The question was at which biaxial strain in the (001) plane the mean nearest-neighbour distance of Sc3InN4 (Cmmm) reaches 2.218 Å, to within 0.003 Å. I've tried to answer it with PBEsol calculations in VASP 6.6.1. Bear in mind that the only settings available for runs are -2.4, -1.2, 0, +1.2 and +2.4 %.

I started at 0 %, which gave 2.233 Å. So far the value had come out too high. As stretching a crystal usually moves its atoms apart, the sensible next step was −1.2 %, and that run gave 2.218 Å. That falls within the tolerance, so no further runs were needed.